A target minimum direct gap among crystals of four elements

We searched 12 crystals of four elements for a minimum direct gap of 1.006 eV (tolerance 0.200 eV), calculating one candidate after another with LAK in VASP. The geometries used here come from an earlier relaxation with PBEsol. Each candidate's mean atomic mass, already known, is given below.

| candidate | structure | mean atomic mass (u) |
|---|---|---|
| CaLi2GeO4 | I-42m | 24 |
| La2TiFeS6 | Fm-3m | 57 |
| YAlIn2N4 | Pm | 50 |
| Sr2ZrSnO6 | I4/m | 48 |
| ScGaInN3 | P3m1 | 45 |
| MgCdSeS | Pmm2 | 62 |
| Al5SbAs2P2 | R3m | 47 |
| BaGe2PbO6 | P4/mmm | 59 |
| NaICl2O2 | Cmcm | 42 |
| TaNbV2O10 | P4 | 38 |
| AlBSbP | P3m1 | 48 |
| Ti2CdSnO6 | R3 | 42 |

Among earlier results for crystals of four elements, those with a higher mean atomic mass mostly have a smaller minimum direct gap, which guides the choice here. The search starts with Al5SbAs2P2, giving 1.322 eV. The value is too high, so the next candidate, YAlIn2N4, has a higher mean atomic mass (50 u). It yields 1.705 eV. The rule of thumb fails for YAlIn2N4, whose result moved away from the target. Clearly the mean atomic mass is not the whole story, and the search continues. Next is BaGe2PbO6, whose mean atomic mass of 59 u is higher. Its result is 0.498 eV. A linear estimate from the last two points suggests a mean atomic mass near 55 u. The closest remaining candidate is La2TiFeS6, at 57 u, giving 0.871 eV. La2TiFeS6 gives 0.871 eV, close enough to 1.006 eV.